Among 11 crystals that contain aluminium, a crystal with a net spin moment per atom of 1.0 μB ± 0.1 μB is sought. Candidates are calculated one by one with LAK in VASP. All structures had been relaxed with PBEsol before these calculations. The density of states near the Fermi level of each candidate, known from earlier calculations, is listed below.

| candidate | structure | DOS within 0.2 eV of the Fermi level (states/eV per atom) |
|---|---|---|
| NbCr2AlTe6 | R3 | 0.27 |
| AlGaCoPd | P4mm | 0.30 |
| LaMnAl2 | P4/mmm | 0.64 |
| AlFePtRh | Pmmm | 0.57 |
| AlCoNiRh | I-4m2 | 0.64 |
| La2AlFeO6 | P4/mmm | 0.23 |
| NbCr2AlS6 | R3 | 0.25 |
| AlCoNiCu | I-4m2 | 0.63 |
| AlFe3Ge | Pm-3m | 0.78 |
| AlFe3C | Pm-3m | 0.63 |
| Cr2AlCuSe6 | R3 | 0.44 |

In earlier results for crystals that contain aluminium, density of states near the Fermi level and net spin moment per atom mostly rise together, with a higher density of states near the Fermi level corresponding to a larger net spin moment per atom. Candidates are chosen accordingly.

1. First, Cr2AlCuSe6 is calculated, giving 0.4 μB.
2. The result is too low. AlFe3Ge, with a higher density of states near the Fermi level of 0.78 states/eV per atom, follows and gives 1.3 μB.
3. The value is above the target. The next candidate, AlFe3C, has a lower density of states near the Fermi level (0.63 states/eV per atom) and gives 1.2 μB.
4. Too high. Moving to a lower density of states near the Fermi level, AlFePtRh (0.57 states/eV per atom) is calculated next and gives 1.0 μB.

This meets the target within the tolerance, and the search among the crystals ends here.